# Screening of point defects in crystals that contain tin for a target maximum gap near the Fermi level

This section searches 11 point defects in crystals that contain tin for a maximum gap near the Fermi level of 2.6 eV within 0.1 eV, calculating one candidate at a time with GFN1-xTB in tblite. From earlier calculations, the change in volume per atom of the candidates is as follows.

```
candidate  crystal structure                      defect  change in volume (%)
Si5SnN8                   Pm  Ge-doped, cell of 28 atoms                  1.37
Si5SnC6                   R3   P-doped, cell of 48 atoms                  2.27
Si3SnC4                P-43m  Bi-doped, cell of 64 atoms                  0.49
Si4Ge5Sn                Imm2  As-doped, cell of 30 atoms                 −0.95
Si7Ge8Sn                  Cm  Al-doped, cell of 32 atoms                  0.40
Si3Ge6Sn                  Cm  As-doped, cell of 30 atoms                 −0.12
Si6SnC7                  R3m                     4.76% N                 −0.52
Si4SnC5                  R3m  Sb-doped, cell of 70 atoms                  0.47
Si5Ge6Sn                  C2  Sb-doped, cell of 48 atoms                 −0.03
Si7SnC8                   Cm   N-doped, cell of 32 atoms                 −0.47
Si11Sn                    Cm  As-doped, cell of 36 atoms                 −0.52
```

Within point defects in crystals that contain tin, those with a larger change in volume per atom have in earlier results mostly shown a larger maximum gap near the Fermi level. The next candidate is chosen with this in mind.

As-doped Si11Sn is calculated first and gives 0.5 eV. Being below the target, the result points to a crystal with a larger change in volume per atom. For Ge-doped Si5SnN8, with 1.37 %, the calculation gives 1.7 eV. The result falls short of the target. The next candidate is therefore P-doped Si5SnC6, whose change in volume per atom is larger at 2.27 %. Its result is 2.7 eV. This is the crystal that was looked for, and the search stops here.